A crystal with a prescribed Young's modulus from among crystals that contain indium

Among 11 crystals that contain indium, I looked for one with a Young's modulus of 46 GPa within 4 GPa, calculating the Young's modulus with MACE-MPA-0 in MACE for one candidate at a time. Table 1 lists the volume per atom of each candidate, taken from earlier calculations.

| candidate | structure | volume per atom (Å³) |
|---|---|---|
| CeIn3Hg2Rh | P-4m2 | 24.118 |
| Li3InB | Pm-3m | 16.322 |
| Al3In3Ni4 | P2/m | 16.000 |
| InFeBi2O6 | R3 | 14.051 |
| In5Sb3AsP | R3m | 32.807 |
| In3BN4 | P-43m | 12.598 |
| Sc2AlIn3N6 | P1 | 14.553 |
| InBSbAs | Pmm2 | 22.815 |
| InBSb2 | R3m | 26.201 |
| LiZr2InNi | Cmmm | 18.658 |
| LaIn3 | Cu3Au type | 27.528 |

The choice of candidates was guided by earlier results for crystals that contain indium, in which a larger volume per atom was mostly accompanied by a lower Young's modulus.

I started the search with CeIn3Hg2Rh, whose Young's modulus came out as 79 GPa. The value exceeds the target. I therefore chose a candidate with a larger volume per atom, namely LaIn3 (27.528 Å³), and obtained 76 GPa. With the result too high, I selected In5Sb3AsP, which has a larger volume per atom of 32.807 Å³. It yielded 48 GPa. This agrees with 46 GPa within the tolerance, so no further candidates needed to be examined.